## Finding the thickness of a film with (11-20) faces that gives MgS2 (R-3m) its target minimum direct gap

At which thickness of a film with (11-20) faces does the minimum direct gap of MgS2 (R-3m) hit 1.9 eV, within 0.1 eV? We find out by running PBEsol calculations in GPAW. The settings available for runs are 3.9, 5.9, 7.9 and 9.8 Å, and only those.

Our first run is at 5.9 Å. It comes out at 1.4 eV. Since the result is too low and a single run gives no direction, we add a run at 7.9 Å, which gives 1.3 eV.

That was the wrong direction, so the following run is at 3.9 Å instead. It gives 1.9 eV. That is inside the tolerance, so the search stops here after three runs.

The table below lists every run from this memo in the order it was carried out.

<table>
<tr><th>thickness (Å)</th><th>minimum direct gap (eV)</th></tr>
<tr><td>5.9</td><td>1.4</td></tr>
<tr><td>7.9</td><td>1.3</td></tr>
<tr><td>3.9</td><td>1.9</td></tr>
</table>